Locating a target band gap among crystals that contain silicon

Calculations with HSE06+D3(BJ) in the unnamed plane-wave code, made for one candidate at a time, are to find which of 11 crystals that contain silicon has a band gap of 7.4 eV, within 0.2 eV. The crystal structures had been relaxed beforehand with PBEsol. The mean atomic mass of each candidate is already known and is listed below.

```
candidate,mean atomic mass (u)
HfBeSi (P6_3/mmc),71.9
SiGeSn2O8 (Immm),38.8
ZrHfSiGeO8 (I-4),41.5
SnSiO4 (F-43m),35.1
SiO2 (P3_121),20.0
ZnSiO3 (Cm),28.3
Mg2SiO4 (P-3m1),20.1
Si2GeO6 (C222),25.0
ZrSiO4 (F-43m),30.6
SiGeSnN4 (P2_1/m),39.4
SiGeO4 (C222_1),27.5
```

Among crystals that contain silicon, a higher mean atomic mass has mostly gone together with a smaller band gap in earlier results, and the choice of candidates follows this trend. The calculation for the first candidate, SiGeO4, yields 6.3 eV. To raise the value, a crystal with a lower mean atomic mass is needed. Mg2SiO4, with 20.1 u, gives 6.6 eV. The value falls short of the target, so the search moves to a lower mean atomic mass, taking SiO2 (P3_121) (20.0 u). Its result is 7.7 eV. Across three runs, the search narrowed the mean atomic mass of the wanted crystal to the interval from 20.0 u to 20.1 u, as the results and the guiding rule require. The candidate list holds no untried crystal in that interval, and the search ends without a result. The closest value obtained was that of SiO2 (P3_121), 7.7 eV.